Screening of crystals of space group I4mm that contain tungsten for a given density

From a set of 11 crystals of space group I4mm that contain tungsten, a crystal with a density of 11.01 g/cm³, within 0.50 g/cm³, is to be found. For this, MACE-MPA-0 calculations in MACE 0.3.16 are carried out on one candidate after another. Values of mean atomic mass, already available for each candidate, are as follows.

```
candidate   mean atomic mass (u)
Ti2Cu3RuW2                 94.39
Ti3W4                     125.57
TiWO5                      44.53
TiAl2RuW                   77.35
Au6Pt6W3Mo                187.49
HfWO5                      63.19
VW4Si9Ge                   74.11
VWO5                       44.97
TiCu2AgW                   93.33
ZrWO5                      50.72
Au6Pt6WMo3                176.50
```

Among crystals of space group I4mm that contain tungsten, earlier results indicate that a higher mean atomic mass mostly goes with a higher density. The search uses this as a guide. The search starts with TiWO5, for which the calculation gives 4.12 g/cm³. Because the result lies below the target, the choice falls on a crystal with a higher mean atomic mass, namely Ti3W4 (125.57 u). The calculated value is 12.77 g/cm³. On a linear estimate from the last two results, the target corresponds to a mean atomic mass of about 109.08 u. The nearest remaining candidate is Ti2Cu3RuW2, with 94.39 u. It gives 10.92 g/cm³. The crystal thus meets the target of 11.01 g/cm³, and the search concludes.